The aim is to find the pressure for which Nb (bcc) has a mean nearest-neighbour distance of 2.8012 Å, to within 0.0030 Å. Calculations with ADP, carried out in LAMMPS, serve this purpose. The set of permitted settings comprises 0, 5, 10 and 15 GPa and nothing beyond these.

A first calculation is carried out at 0 GPa and returns 2.8448 Å. It is known that pressure usually brings the atoms closer together. As the value at this stage is too high, the search proceeds to 5 GPa, which gives 2.8194 Å.

A linear estimate based on the last two results places the target near 8.6 GPa. The run is therefore made at 10 GPa, the closest available setting, and yields 2.7995 Å. This value lies within the tolerance, and the search concludes.